**Finding the biaxial strain in the (0001) plane that gives ScSbTe2Se (R3m) a chosen volume per atom**

The aim is to find the biaxial strain in the (0001) plane at which the volume per atom of ScSbTe2Se (R3m) reaches 27.412 Å³, within 0.050 Å³. Calculations with PBE+D3(BJ) in VASP answer this. Each calculation must use one of the settings -3, -2, -1 and 0 %. Settings outside this list are not available.

The initial setting is 0 %. It gives 27.745 Å³. It is known that stretching a crystal usually gives it more volume. With the current value too high, this fixes the side on which the next setting lies. The run at -2 % gave 27.047 Å³. Drawing a straight line through the last two points places the target near -1.0 %. At -1 %, the nearest setting, the result is 27.397 Å³. With this result, the target of 27.412 Å³ is met within the tolerance. The search is complete.

The table below lists every run described above, in the order in which it was made.

| strain (%) | volume per atom (Å³) |
|---|---|
| 0 | 27.745 |
| -2 | 27.047 |
| -1 | 27.397 |